For SiSn (Pmma), at which strain along [010] under uniaxial stress does the mean nearest-neighbour distance come to 2.488 Å within 0.001 Å? This is settled by LDA calculations in VASP. We can run at -3, -2, -1 and 0 % and at no other settings.

We begin at -1 %, which gives 2.492 Å. Because stretching a crystal usually moves its atoms apart, and the current value is too high, -2 % is the setting to try next. It gives 2.488 Å. That is within the tolerance of the target, so the search stops here after two runs.